This section determines the thickness of a film with (100) faces at which the minimum direct gap of GaAlN2 (P-4m2) reaches 2.31 eV, within 0.02 eV. The question is answered by calculations with LDA in CP2K 2026.2. Structural relaxation preceded these calculations and was performed with PBEsol. Only the settings 4.7, 7.9, 11 and 14.1 Å are accessible to calculation.

The first run, at 11 Å, gives 2.25 eV. The value falls short of the target, but one run gives no indication of the direction to take. A second run at 4.7 Å gives 1.54 eV.

The previous run departed further from the target. The search accordingly continues at 14.1 Å, in the opposite direction, and returns 2.30 eV. This value lies within the tolerance, and the search concludes.